## Screening germanium-doped crystals for a target gap between filled and empty levels

Among 10 germanium-doped crystals, we look for a gap between filled and empty levels of 0.510 eV. Anything within 0.050 eV will do. The gap between filled and empty levels comes from r2SCAN+rVV10 calculations in VASP, done for one candidate after another. Earlier calculations give the distance to the site's neighbours of each candidate. They are listed below.

```
candidate   crystal structure                      defect  mean distance to neighbours (Å)
Bi2SeO5                  Aem2  Ge-doped, cell of 32 atoms                             1.82
WTe2                 P6_3/mmc  Ge-doped, cell of 24 atoms                             2.49
Nb6As5P                    C2  Ge-doped, cell of 36 atoms                             2.64
Al3GaO6                    R3  Ge-doped, cell of 40 atoms                             2.06
PbO                    P4/nmm  Ge-doped, cell of 32 atoms                             2.04
BN                      P-6m2  Ge-doped, cell of 36 atoms                             1.80
HgCN2                  P2_1/c  Ge-doped, cell of 32 atoms                             1.94
Lu4P2S3                 P-6m2  Ge-doped, cell of 27 atoms                             3.10
BiSb3Se6                  R3m  Ge-doped, cell of 30 atoms                             2.83
Sn2Sb2Te4S              P-3m1  Ge-doped, cell of 36 atoms                             3.04
```

Among germanium-doped crystals, a larger distance to the site's neighbours mostly goes with a smaller gap between filled and empty levels. This guides our choice. Candidate one is Ge-doped Sn2Sb2Te4S, with a result of 0.000 eV. To bring the value up, the next candidate has a smaller distance to the site's neighbours: Ge-doped Nb6As5P (2.64 Å). The result is 0.000 eV. Since the value is too low, a crystal with a smaller distance to the site's neighbours is chosen next. This is Ge-doped Al3GaO6, with 2.06 Å, and it gives 0.480 eV. That is our crystal. In total we made three runs.